I tried to determine the biaxial strain in the (010) plane at which MgZnSeS (Pmm2) reaches a volume per atom of 24.063 Å³, allowing a deviation of 0.040 Å³. All runs were done with PBE in GPAW. The settings available to me were 0, +0.8, +1.6 and +2.4 %, and no others.

I began with a run at +0.8 %, which gave 23.556 Å³. Because stretching a crystal usually gives it more volume, and my value was too low, I tried +2.4 % next and obtained 24.039 Å³. That is close enough to the target of 24.063 Å³, and the search ended after two runs.